The task is to find the pressure that brings the lattice parameter b of PtIr (C2/m) to 2.743 Å, within 0.001 Å. Each run is a calculation with CHGNet 0.3.0 in the chgnet package. Runs are possible at 0, 2, 4, 6 and 8 GPa, and at no other setting.

The search starts at 8 GPa, which gives 2.739 Å. The current value is too low. We recall that pressure usually shortens the lattice parameters. This points to 4 GPa as the next setting, and the calculation gives 2.749 Å. A straight line through the two latest results suggests about 6.4 GPa. Since 6 GPa is the nearest setting, we run there. It gives 2.743 Å. This is within the tolerance. No further run is needed.

The table below lists all runs described above, in the order in which they were made.

```
pressure (GPa)  b (Å)
8               2.739
4               2.749
6               2.743
```